Using MACE-MPA-0 in MACE, candidates among 13 crystals of space group R3m are calculated one by one until one has a maximum zone-centre phonon frequency without LO shift within 20 cm⁻¹ of 666 cm⁻¹.

For all candidates, the mean atomic mass is given below:

| candidate | mean atomic mass (u) |
|---|---|
| HfGe2Sn | 110.6 |
| AgRuSO | 64.2 |
| Al4SbAs2N | 49.2 |
| AlInBiP | 95.4 |
| Li2CdSi2Sn | 50.2 |
| MoSiC2 | 37.0 |
| Al5P3N2 | 25.6 |
| Li4ZnGaAg2 | 47.3 |
| SrHfNi2Sb2 | 104.5 |
| Al3Sb2AsP4 | 52.3 |
| KNbSe3 | 73.8 |
| SiSn2Pb | 118.2 |
| Ga2In5N7 | 58.0 |

Earlier results for crystals of space group R3m show that those with a higher mean atomic mass mostly have a lower maximum zone-centre phonon frequency without LO shift. This guides the choice of the next candidate.

1. First comes HfGe2Sn. Its maximum zone-centre phonon frequency without LO shift is 186 cm⁻¹.
2. Below the target: a lower mean atomic mass is needed, and MoSiC2, at 37.0 u, gives 660 cm⁻¹.

Since this result meets the target within the tolerance, this crystal is the answer.